## The strain along [1-100] under uniaxial stress at which Sr2H3I (P-3m1) reaches a given uniaxial stress

Let us ask at what strain along [1-100] under uniaxial stress the uniaxial stress of Sr2H3I (P-3m1) equals −1.1 GPa, allowing a tolerance of 0.1 GPa. The answer comes from calculations with PBE, made in CP2K 2026.2. We are restricted to the settings -2, -1, +1 and +2 %, since these are the only ones for which calculations can be run.

The search starts at +2 %, where the calculation gives 0.9 GPa. It helps here to recall that more stretching needs more tensile stress. The value obtained so far is too high, so the next run uses +1 %, on the side this indicates, and yields 0.5 GPa.

A straight line through the last two points meets the target at about −3.0 %. The nearest available setting, −2 %, yields −1.1 GPa. This is close enough to the target, and no further run is needed.